## Screening films with (001) faces for a given ionisation energy

The question was which of these 12 films with (001) faces reaches an ionisation energy of 3.84 eV, give or take 0.10 eV. I worked through them one by one with PBEsol in SIESTA. From earlier calculations, the mean nearest-neighbour distance of each candidate is already known:

| candidate | crystal structure | film | mean nearest-neighbour distance (Å) |
|---|---|---|---|
| CsReO4(001) | I4_1/amd | 14.7 Å | 1.96 |
| NaF(001) | rock salt | 9.3 Å | 2.32 |
| ScInN2(001) | I4_1/amd | 9.1 Å | 2.21 |
| CaBr2(001) | rutile | 4.4 Å | 2.77 |
| SnO2(001) | rutile | 6.4 Å | 2.02 |
| CdSb(001) | Pbca | 8.7 Å | 2.80 |
| NaCl(001) | rock salt | 8.4 Å | 2.78 |
| BaSe(001) | rock salt | 9.8 Å | 3.23 |
| PbF2(001) | P4_12_12 | 10.0 Å | 2.37 |
| CsClO4(001) | F-43m | 12.1 Å | 1.78 |
| Ta2O5(001) | C2/c | 8.0 Å | 1.84 |
| NaBr(001) | rock salt | 14.8 Å | 2.94 |

For films with (001) faces, previous results suggest that a larger mean nearest-neighbour distance tends to mean a lower ionisation energy, and I picked candidates accordingly. For SnO2(001), my first calculation, I got 6.84 eV. Too high. Next I took NaBr(001), whose mean nearest-neighbour distance is larger (2.94 Å), and got 6.21 eV. That was too high. I tried BaSe(001) next, with a mean nearest-neighbour distance of 3.23 Å, which is larger, and found 3.90 eV. That makes this the crystal I was after, matching 3.84 eV closely enough.